Using PBE+rVV10L in VASP 6.6.1, we search for the biaxial strain in the (100) plane that gives Ga (Cmce) a density of 5.78 g/cm³, within 0.01 g/cm³. The settings available for the runs were 0, +1.2, +2.4 and +3.6 %, and no others.

The first run, at 0 %, gives 5.83 g/cm³. The value so far is too high. Since stretching a crystal usually lowers its density, the next setting should lie on the side that corrects this, so we try +1.2 %, which gives 5.78 g/cm³. That is close enough to the target of 5.78 g/cm³, and the search stops after two runs.